A transverse speed of sound of 6.031 km/s, within 0.090 km/s, is the target for a search among 12 crystals of three elements. Each candidate is calculated in turn with MACE-MPA-0 in MACE 0.3.16.

The mean atomic mass is already known for each candidate and is listed below.

\begin{tabular}{lr}
\hline
candidate & mean atomic mass (u) \\
\hline
AlGa4N5 (C2/m) & 37.6 \\
NiCu2Pt (C2/m) & 95.2 \\
TaCo6W (Fm-3m) & 89.8 \\
Ba3PN (Pm-3m) & 91.4 \\
ZrAlNi2 (P6\_3/mmc) & 58.9 \\
NiRuSi4 (C2/m) & 45.4 \\
MnZnPd4 (P2\_1/m) & 91.0 \\
LiZnGe (P6\_3mc) & 48.3 \\
FeCoB (Pbcm) & 41.9 \\
In3SbP2 (Imm2) & 88.0 \\
HfSiO4 (I4\_1/amd) & 45.1 \\
ZrVB4 (Immm) & 30.9 \\
\hline
\end{tabular}

For crystals of three elements, earlier results indicate that the transverse speed of sound is mostly lower where the mean atomic mass is higher. Candidates are chosen accordingly.

The first candidate is MnZnPd4, with a calculated transverse speed of sound of 2.137 km/s.

As the last value lies below the target, ZrVB4, with a lower mean atomic mass of 30.9 u, follows. It yields 6.079 km/s.

The target of 6.031 km/s is met, so this is the crystal that was looked for.